PBE+D3(BJ) calculations in VASP are run on 10 crystals that contain titanium, one at a time, until one shows a mean nearest-neighbour distance of 2.32 Å within 0.01 Å.

The mean atomic mass of each candidate is already known:

| candidate | structure | mean atomic mass (u) |
|---|---|---|
| TiTaMo2S8 | P3m1 | 56 |
| HfTiCl8 | P2 | 51 |
| Hf3TiSe7S | Cm | 97 |
| Ti2IBr2Cl3 | Pm | 61 |
| TiNbI8 | C2 | 116 |
| Ti2Br3Cl3 | Cm | 55 |
| Hf3TiS8 | P2/m | 70 |
| Ti2VSe4S2 | C2/m | 59 |
| ZrHfTi2S8 | P2/m | 52 |
| Hf2TiTe3Se3 | Cm | 114 |

Earlier results for crystals that contain titanium show that those with a higher mean atomic mass mostly have a larger mean nearest-neighbour distance. This guides the choice. For TiNbI8, the first candidate, the calculated mean nearest-neighbour distance is 2.69 Å. To bring the value down, the next choice has a lower mean atomic mass: HfTiCl8, with 51 u, giving 2.32 Å. That matches the target of 2.32 Å, and the search among the crystals stops here.